Finding a crystal with a set bulk modulus among crystals of space group Pmm2

Among 11 crystals of space group Pmm2, the aim was a bulk modulus of 88.8 GPa to within 7.0 GPa. Each candidate was calculated in turn with PBE in the unnamed code. Earlier calculations had given the volume per atom for every candidate, as listed below.

| candidate | volume per atom (Å³) |
|---|---|
| SrCaZr2O6 | 14.6 |
| Co5Rh | 11.6 |
| WMoN2 | 10.3 |
| LiZrNbCu | 16.6 |
| GeSnPbC | 24.4 |
| SrCaTi2O6 | 12.3 |
| In2CuAg4Au | 18.3 |
| SrCaHf2O6 | 14.3 |
| AlCu6Sn | 13.6 |
| Zn2Cd2TeSe3 | 28.0 |
| Hf3TiSe8 | 29.9 |

For crystals of space group Pmm2, a larger volume per atom had mostly come with a lower bulk modulus in earlier results, so the search followed that trend.

The bulk modulus of WMoN2, the first candidate, was 355.1 GPa. This was too high, so the next candidate had a larger volume per atom: Hf3TiSe8, at 29.9 Å³. It gave 13.0 GPa. The linear estimate pointed to a volume per atom of about 25.6 Å³. Among the remaining candidates, GeSnPbC was nearest with 24.4 Å³, and it gave 52.5 GPa. From a straight line through the two latest results, the target lay near a volume per atom of 19.3 Å³. We took In2CuAg4Au, at 18.3 Å³, and obtained 88.6 GPa. This was the crystal being looked for, and the search ended there.